**Control of the share of In replaced by Al to set the shear modulus of In3AsP2 (Cm)**

The target is a shear modulus of 28.2 GPa ± 0.9 GPa for In3AsP2 (Cm). The share of In replaced by Al is varied and each setting is evaluated with PET-MAD-S 1.6+D3(BJ) in UPET. Calculations are available only at the following settings: 0, 33.3, 50, 83.3 and 100 %.

The first run, at 83.3 %, gives 41.7 GPa. Since the value is too high and its dependence on the setting is unknown, a second point at 33.3 % is calculated: 33.4 GPa. The linear estimate is 2 %. The nearest setting, 0 %, is calculated next and gives 28.6 GPa. This agrees with the target within the tolerance. The search ends after three runs.

The following table gives each run described above, in the order in which it was made.

| share replaced (%) | shear modulus (GPa) |
|---|---|
| 83.3 | 41.7 |
| 33.3 | 33.4 |
| 0 | 28.6 |